We want the share of S replaced by Se at which the band gap of LaSO (Cmce) comes to 0.865 eV, give or take 0.050 eV. Calculations with AM05 in Quantum ESPRESSO 7.5 should tell us. Structural relaxation was done separately and earlier, with PBEsol. Keep in mind that the calculations can only be done at 0, 25, 50, 75 and 100 %.

Starting point: 0 %, which gives 1.371 eV.

Run one was already at the end of the range, and the value was too high. That leaves one direction to go, so the next run used 50 %. Result: 0.854 eV.

That is inside the tolerance, so the search stops here after two runs.